Using MACE with MACE-MPA-0, I searched for the strain along [001] under uniaxial stress at which the volume per atom of HfTi2CN2 (I4/mmm) comes to 10.436 Å³, within 0.020 Å³. The runs are limited to the following settings: -4.5, -3, -1.5 and 0 %.

First run at 0 %: 10.576 Å³. The value so far is too high. Since stretching a crystal usually gives it more volume, the next run goes to -3 %, which gives 10.378 Å³. A straight line through the last two runs reaches the target at about -2.1 %. The nearest available setting is -1.5 %, which gives 10.476 Å³. This search ends without a match. The target, 10.436 Å³, falls between the results for the neighbouring settings -3 % and -1.5 %, and neither is close enough. -1.5 % comes nearest, with 10.476 Å³. A linear estimate puts the target at roughly -2.1 %.